Among 15 crystals that contain scandium, the target is a shear modulus of 122.9 GPa to within 2.0 GPa. Calculations use PET-MAD-S 1.6+D3(BJ) in UPET and treat one candidate at a time.

Earlier calculations give the formation energy of each candidate, listed below.

| candidate | structure | formation energy (eV/atom) |
|---|---|---|
| Sc2Al2InN5 | R-3m | -1.467 |
| YScAlN3 | P3m1 | -1.820 |
| Sc4AlGaN6 | Pmmm | -1.779 |
| YSc2AlN4 | P2/m | -1.869 |
| YScN2 | C2/m | -2.129 |
| YScGaN3 | Pmmm | -1.424 |
| Sc2AlN3 | P-3m1 | -2.010 |
| ScBiN2 | C2/m | -0.688 |
| ScSbTeSe2 | P2/m | -0.947 |
| ScInN2 | I4_1/amd | -1.133 |
| Sc4AlGa3N8 | Cm | -1.425 |
| Y2Sc3Al2N7 | R3m | -1.876 |
| YSc3Al4N8 | R-3m | -1.780 |
| YSc2GaN4 | R3m | -1.683 |
| YSc2InN4 | Cccm | -1.636 |

The search draws on a trend seen earlier for crystals that contain scandium: a higher formation energy mostly comes with a lower shear modulus.

The first candidate is Sc2Al2InN5, with a shear modulus of 158.0 GPa. The result exceeds the target. Moving to a higher formation energy, we take ScInN2 (-1.133 eV/atom), which gives 123.7 GPa. With this result the crystal in question is found, after two runs.